# Pressure as a handle on the minimum direct gap of MgZn4O5 (I-4m2)

The goal is to find the pressure at which the minimum direct gap for MgZn4O5 (I-4m2) comes to 1.02 eV, within 0.01 eV. I ran PBEsol calculations in VASP at several settings. For reference, the setup only allows runs at 0, 2.5, 5 and 7.5 GPa.

At 0 GPa, the first calculation comes out at 0.99 eV.

That first value was too low, and because it came from the setting at the edge of the range, there's just one direction left to try. 5 GPa came next and gave 1.05 eV.

Drawing a straight line through the last two results puts the target at roughly 2.5 GPa. The closest available setting, 2.5 GPa, gives 1.02 eV.

This one is inside the tolerance, which ends the search.